We want the biaxial strain in the (100) plane at which Hf3Ni2Si3 (Cmcm) has a volume per atom of 15.624 Å³. A deviation of up to 0.030 Å³ is acceptable. The calculations use PET-MAD-S 1.6 in UPET 0.3.1. Runs are available only at 0, +1.2, +2.4 and +3.6 %.

The starting point is +1.2 %. There the value is 15.204 Å³. So far the value is too low. We know that stretching a crystal usually gives it more volume. The search therefore moves to +2.4 %. The result is 15.402 Å³. A linear estimate from the last two runs points to about +3.7 %. The closest setting we can use is +3.6 %. The result there is 15.609 Å³. That result is close enough to the target of 15.624 Å³. The search stops here.

All runs so far are collected below in the order in which they were carried out.

```
strain (%)  volume per atom (Å³)
1.2                       15.204
2.4                       15.402
3.6                       15.609
```